Among 8 crystals of space group P-4m2, which has a volume per atom of 8.0 Å³, within 0.4 Å³? To find out, we calculated the volume per atom of one candidate at a time with SevenNet-l3i5 in SevenNet. Before the search, the mean atomic mass of each candidate was already available. It is listed below.

| candidate | mean atomic mass (u) |
|---|---|
| NbAlO4 | 31 |
| Ti3Co8Mo | 59 |
| Si3Ge | 39 |
| SiSn3 | 96 |
| ZrHf3S8 | 74 |
| Hf4Si2GeSnO16 | 51 |
| AlBN2 | 16 |
| MnCoNi3Pt3 | 109 |

Earlier results for crystals of space group P-4m2 show that those with a higher mean atomic mass mostly have a larger volume per atom. We use this to guide the choice of candidates.

1. We started with MnCoNi3Pt3, which gives 13.0 Å³.
2. Since the result is too high, we moved to a lower mean atomic mass and calculated SiSn3 (96 u), obtaining 31.5 Å³.
3. The result for SiSn3 moved away from the target, against the rule of thumb, so the mean atomic mass is not all that matters here. The search continues nonetheless. Since the result is too high, we moved to a lower mean atomic mass and calculated NbAlO4 (31 u), obtaining 10.2 Å³.
4. A linear estimate from the last two results places the target near a mean atomic mass of 24 u. The closest remaining candidate is AlBN2, at 16 u, which gives 8.2 Å³.

With this result, the crystal is identified after four runs.